The question is which of 13 crystals of space group Pm that contain sulfur reaches a band gap of 1.18 eV, within 0.05 eV. I compute the candidates one by one with PBEsol in SIESTA. I used structures that had been relaxed beforehand with PBE. The mean atomic mass of each candidate is already known and is listed below.

<table>
<tr><th>candidate</th><th>mean atomic mass (u)</th></tr>
<tr><td>Zn7HgSe4S4</td><td>68.90</td></tr>
<tr><td>Zr2AsP3S12</td><td>40.83</td></tr>
<tr><td>ZnHg5Se5S</td><td>124.60</td></tr>
<tr><td>ZnCd5Se5S</td><td>87.86</td></tr>
<tr><td>Cd8TeSe3S4</td><td>87.00</td></tr>
<tr><td>TaNbS5</td><td>62.02</td></tr>
<tr><td>ZrAsPS6</td><td>43.28</td></tr>
<tr><td>Zn7CdTeSe3S4</td><td>66.43</td></tr>
<tr><td>Zn4Cd4TeSe3S4</td><td>75.24</td></tr>
<tr><td>Mg5ZnSe5S</td><td>51.15</td></tr>
<tr><td>Zn8TeSe3S4</td><td>63.49</td></tr>
<tr><td>Zr2As3PS12</td><td>45.72</td></tr>
<tr><td>CdHg5S6</td><td>108.98</td></tr>
</table>

My choice was guided by earlier results for crystals of space group Pm that contain sulfur. In these, a higher mean atomic mass mostly comes with a smaller band gap. Zr2As3PS12 comes first, and its band gap is 0.85 eV. Too low, so next comes Zr2AsP3S12 with a lower mean atomic mass of 40.83 u, giving 1.19 eV. It matches the target of 1.18 eV, so the search ends with this crystal.